**Adjustment of biaxial strain in the (001) plane to reach the required mean nearest-neighbour distance of MgF2 (rutile)**

Calculations with PET-OMAD-S+D3(BJ) in UPET 0.3.1 were run to find the biaxial strain in the (001) plane that brought the mean nearest-neighbour distance of MgF2 (rutile) to 1.977 Å within 0.003 Å. Runs were possible only at -3.6, -2.4, -1.2 and 0 %.

The search started at -3.6 %, which gave 1.915 Å. Because stretching a crystal usually moves its atoms apart, and because the value so far was too low, the search continued with -2.4 %. This run gave 1.934 Å.

By linear estimate from the two latest runs, the target lay near +0.3 %. The next run used 0 % and gave 1.976 Å. This satisfied the target value, 1.977 Å, within the tolerance. The search was stopped after three runs.